### Search over strain along [100] under uniaxial stress for a target mean nearest-neighbour distance of TiPtSi2 (Pm)

The aim was to find the strain along [100] under uniaxial stress at which the mean nearest-neighbour distance of TiPtSi2 (Pm) reached 2.4917 Å, within 0.0004 Å. Each run was a PBEsol calculation in the unnamed plane-wave code. The calculations could be set up only at the following settings: 0, +1, +2 and +3 %.

The search began at 0 %, which gave 2.4892 Å. At this point the result was too low. It is known that stretching a crystal usually moves its atoms apart, so the search moved to +2 %. This gave 2.4946 Å.

A straight line through the last two runs reached the target at about +0.9 %. The nearest available setting was +1 %, which gave 2.4918 Å. The result matched the target of 2.4917 Å within the tolerance, and no further runs were made.